Calculations at the PBEsol level in Elk are used here to find at which shear strain between [010] and [100] the Fermi velocity of Ag3Au (Cmmm) equals 11.98 ×10⁵ m/s, within 0.01 ×10⁵ m/s. As input, the calculations used structures previously relaxed with LDA. We can run the calculations at 0, +1.2, +2.4 and +3.6 %, and at no other settings.

At 0 %, the first result is 12.02 ×10⁵ m/s. Starting from an end setting gave a result that is too high. The search therefore proceeds in the one direction left open, to +2.4 %, where the result is 11.96 ×10⁵ m/s.

From the last two runs, a straight line puts the target at about +1.6 %. Closest to that is +1.2 %, with a result of 11.99 ×10⁵ m/s. Being within the tolerance, this result concludes the search.